### Selecting from crystals of three elements by band gap

Among 11 crystals of three elements, I searched for one whose band gap is 3.427 eV to within 0.100 eV. Each candidate was calculated separately with HSE06@PBE in GPAW 26.7.0. Structural relaxation was done separately, with PBE, before these runs.

The table below lists the mean atomic mass of each candidate, which was already known.

```
candidate	mean atomic mass (u)
MgZnF4 (Cmmm)	27.6
TlAgI2 (P4/mmm)	141.5
Ga5InN6 (R3)	45.6
HfWO5 (Pmn2_1)	63.2
MgZnS2 (P3m1)	38.5
Zn3CdSe4 (Amm2)	78.1
Ga5AsP4 (R3m)	54.7
MgSiN2 (Pna2_1)	20.1
KAuO2 (Cmcm)	67.0
Sr4As2O (I4/mmm)	73.8
Rb3BrCl2 (P-6m2)	67.9
```

For crystals of three elements, earlier results show that a higher mean atomic mass mostly goes with a smaller band gap, and I choose the next candidate on that basis. I began with TlAgI2, whose band gap I calculated as 1.402 eV. Since the value falls short of the target, I took Zn3CdSe4, whose mean atomic mass is lower at 78.1 u. The result was 1.758 eV. The result is below the target. Next came Ga5InN6, with a lower mean atomic mass of 45.6 u, which gave 2.335 eV. To bring the value up, I picked MgZnF4, with a lower mean atomic mass (27.6 u), and got 7.312 eV. A straight line through the last two results puts the target at a mean atomic mass of about 41.7 u. Of the remaining candidates, MgZnS2 comes nearest (38.5 u), and it gave 3.468 eV. With this result inside the tolerance, I have found the crystal, after five runs.